**Which of the films that contain magnesium has the desired surface energy?**

Which of 10 films that contain magnesium has a surface energy of 1.02 J/m², within 0.03 J/m²? The surface energy is calculated with CHGNet 0.3.0 in the chgnet package, one candidate at a time. For each candidate, the mean nearest-neighbour distance is already known from previous calculations:

| candidate | crystal structure | film | mean nearest-neighbour distance (Å) |
|---|---|---|---|
| Mg5Te3Se2(100) | C2/m | 13.7 Å | 2.78 |
| Mg3ZnO4(110) | P4/mmm | 6.3 Å | 2.11 |
| MgCd5SeS5(10-10) | P31m | 6.2 Å | 2.50 |
| MgAlGaO4(11-20) | R3m | 6.3 Å | 1.87 |
| MgCdTe2(11-20) | R3m | 7.0 Å | 2.74 |
| Mg2Au3(0001) | P-3m1 | 11.2 Å | 2.74 |
| MgZn2CdO4(010) | Amm2 | 11.8 Å | 1.97 |
| MgZnO2(11-20) | P3m1 | 4.9 Å | 1.94 |
| MgCdHg3S5(100) | Imm2 | 6.2 Å | 2.50 |
| MgGeP2(110) | I-42d | 6.2 Å | 2.33 |

In films that contain magnesium, as earlier calculations show, a larger mean nearest-neighbour distance mostly coincides with a lower surface energy. The search takes this tendency as its guide.

The first calculation, for Mg5Te3Se2(100), yields 0.15 J/m². Too low, then. Moving to a smaller mean nearest-neighbour distance leads to Mg3ZnO4(110) (2.11 Å), for which the calculation returns 0.74 J/m². Since the value is too low, the next candidate should have a smaller mean nearest-neighbour distance. MgZnO2(11-20), with 1.94 Å, gives 1.01 J/m². That matches the target of 1.02 J/m², so this crystal is the one being looked for.